### Finding the pressure at which RbAsF6 (R-3) reaches a target volume per atom

We sought the pressure at which the volume per atom of RbAsF6 (R-3) reaches 12.4 Å³, within 0.3 Å³, using PBE calculations in VASP. Runs can be carried out only at 0, 3, 6 and 12 GPa, with no intermediate settings.

Starting at 0 GPa, we obtain 18.0 Å³. With the current value too high, the choice of the next setting follows from the fact that pressure lowers the volume per atom. Accordingly, 3 GPa is calculated next and yields 15.0 Å³. A straight line through the last two runs reaches the target at about 5.6 GPa. The nearest available setting is 6 GPa, which gives 13.9 Å³. From a straight line through the last two points, the target should lie at roughly 10.1 GPa. The run at 12 GPa, the nearest setting available, yields 12.6 Å³. The result lies close enough to 12.4 Å³ to fall within the tolerance, and no further runs are needed.